## Setting the lattice parameter a of LiCuS (P4_2/mmc) by share of Cu replaced by Ag

At what share of Cu replaced by Ag does the lattice parameter a of LiCuS (P4_2/mmc) reach 4.065 Å, within 0.010 Å? Calculations with PBEsol in the unnamed code answer this. Runs are possible only at 0, 25, 50, 75 and 100 %.

A first calculation at 75 % gives 4.104 Å.

The value is too high. One run cannot tell the direction. We try 50 % next and get 4.065 Å.

That is within the tolerance, so no further run is needed. Total: two runs.